Which of the 10 crystals of space group Cm reaches a minimum direct gap of 2.48 eV, within 0.04 eV, follows from calculations with G0W0@PBE in VASP, run for one candidate at a time. The geometries rest on a prior relaxation with PBE+D3(BJ), a different method from the one used for the values. Each candidate comes with a known mean atomic mass, given below.

| candidate | mean atomic mass (u) |
|---|---|
| WMo3S8 | 60.7 |
| WSeS | 98.3 |
| AlB2PN2 | 17.9 |
| Al2BAsN4 | 24.5 |
| W2Mo2Se3S5 | 79.7 |
| Sn2SeS3 | 68.8 |
| W2Se3S | 106.1 |
| AlInS3 | 47.6 |
| WMoO4 | 57.3 |
| WMo2S6 | 63.1 |

For crystals of space group Cm, earlier results link a higher mean atomic mass to a smaller minimum direct gap in most cases. The choice of the next candidate follows this trend.

The first result, for W2Se3S, is 1.69 eV. Too low. A candidate with a lower mean atomic mass follows, namely WMo3S8 at 60.7 u, and yields 1.91 eV. That is too low, so the next candidate has a lower mean atomic mass: Al2BAsN4, with a mean atomic mass of 24.5 u. It gives 2.46 eV. This crystal meets the target of 2.48 eV, so no further candidate follows.